Question: at which biaxial strain in the (001) plane does the band gap of HfNiSn (half-Heusler) reach 0.46 eV, within 0.02 eV? Calculations with HSE06 in VASP 6.6.1 answer it. Relaxation of the structures was done first, with PBEsol. Runs are possible only at the following settings: 0, +1.2, +2.4 and +3.6 %.

First run: 0 %, giving 0.50 eV. Since the first run sat at one end of the range and came out too high, only the settings on the opposite side are left. +1.2 % is next and gives 0.40 eV. The target 0.46 eV lies between the results of the neighbouring settings 0 % and +1.2 %, yet both miss the tolerance. Closest: 0 %, giving 0.50 eV. Linear interpolation puts the target at about +0.5 %.